At what strain along [0001] under uniaxial stress does the volume per atom of Ga2O3 (R-3c) reach 9.615 Å³, to within 0.010 Å³? We answer this with calculations using r2SCAN in VASP. Runs are available at -2, -1, 0, +1 and +2 % only, so the answer must be sought among these settings.

The opening run is made at 0 %, and it returns 9.716 Å³.

As the current value is too high and stretching a crystal usually gives it more volume, the search moves to -1 %. This gives 9.664 Å³.

Drawing a straight line through the two most recent results, we expect the target near -1.9 %. We therefore run at -2 %, the closest setting to hand, and obtain 9.613 Å³.

This is within the tolerance, so the search stops here.